AlBN2 (Pmm2): pressure needed for a chosen band gap

Goal: find the pressure at which the band gap of AlBN2 (Pmm2) reaches 2.43 eV, within 0.01 eV. Calculations with PBEsol+D3 in GPAW 26.7.0 answer this. Relaxation was done separately, with r2SCAN+D3(BJ), ahead of these calculations. The settings open to us are limited to 0, 1, 2 and 4 GPa.

The first run, at 0 GPa, gives 2.40 eV. First run at an end of the range: too low. Remaining settings all lie on one side, and 2 GPa is next, with 2.45 eV. Following a straight line through the last two runs, about 1.2 GPa should hit the target. At 1 GPa, the nearest setting available, the result is 2.42 eV. The search ends with this run, as the result lies within the tolerance.